Which of 16 crystals that contain tungsten has a formation energy of -1.645 eV/atom, within 0.060 eV/atom? The formation energy is calculated with PBEsol in VASP 6.6.1, one candidate at a time. The mean nearest-neighbour distance of each candidate, taken from earlier calculations, is listed below.

```json
[
  {"candidate": "Nb3WO8", "structure": "Immm", "mean nearest-neighbour distance (Å)": 2.00},
  {"candidate": "W4Mo3N7", "structure": "P-6m2", "mean nearest-neighbour distance (Å)": 2.16},
  {"candidate": "WMo5N6", "structure": "C2/m", "mean nearest-neighbour distance (Å)": 2.16},
  {"candidate": "LiW6Se8", "structure": "R-3", "mean nearest-neighbour distance (Å)": 2.53},
  {"candidate": "W5MoN6", "structure": "P3m1", "mean nearest-neighbour distance (Å)": 1.99},
  {"candidate": "Pt3W2Ge", "structure": "Cm", "mean nearest-neighbour distance (Å)": 2.67},
  {"candidate": "Al2WMoN4", "structure": "P3m1", "mean nearest-neighbour distance (Å)": 1.90},
  {"candidate": "AlW", "structure": "Cmmm", "mean nearest-neighbour distance (Å)": 2.68},
  {"candidate": "ZnCd2WN4", "structure": "Pc", "mean nearest-neighbour distance (Å)": 1.99},
  {"candidate": "MgWN2", "structure": "P6_3/mmc", "mean nearest-neighbour distance (Å)": 2.13},
  {"candidate": "CdWSe4", "structure": "Pnc2", "mean nearest-neighbour distance (Å)": 2.52},
  {"candidate": "TiTa2W2C5", "structure": "I4/mmm", "mean nearest-neighbour distance (Å)": 2.14},
  {"candidate": "RuWO5", "structure": "Amm2", "mean nearest-neighbour distance (Å)": 1.88},
  {"candidate": "LuWAs3", "structure": "R-3c", "mean nearest-neighbour distance (Å)": 2.56},
  {"candidate": "WMoSi3Ge", "structure": "P4mm", "mean nearest-neighbour distance (Å)": 2.59},
  {"candidate": "NbW2C3", "structure": "P6_3/mmc", "mean nearest-neighbour distance (Å)": 2.09}
]
```

In earlier results for crystals that contain tungsten, the formation energy is mostly higher where the mean nearest-neighbour distance is larger. This was taken as a guide for the search among crystals that contain tungsten.

WMo5N6 is calculated first: -0.598 eV/atom. Since the result is too high, RuWO5 follows, its mean nearest-neighbour distance being smaller at 1.88 Å. It gives -1.646 eV/atom. This result meets the target of -1.645 eV/atom, so the crystal sought has been found, after two runs.